The question here is at which biaxial strain in the (100) plane the volume per atom of Na6WSiO8 (P2) reaches 11.889 Å³, within 0.020 Å³. Calculations with PBEsol in the unnamed code answer it. Keep in mind that we can only run the calculations at -1, -0.5, 0, +0.5 and +1 %, so the answer has to be one of those settings.

At 0 %, the starting point, the result is 11.719 Å³. The current result is too low, and stretching a crystal usually gives it more volume. Putting those two together, the next setting to try was +0.5 %. It gave 11.806 Å³. If the value changed linearly, the target would be reached near +0.98 %. So the next run is at +1 %, the nearest setting available, giving 11.894 Å³. The run at +1 % gives 11.894 Å³, which is within the tolerance. That makes three runs altogether.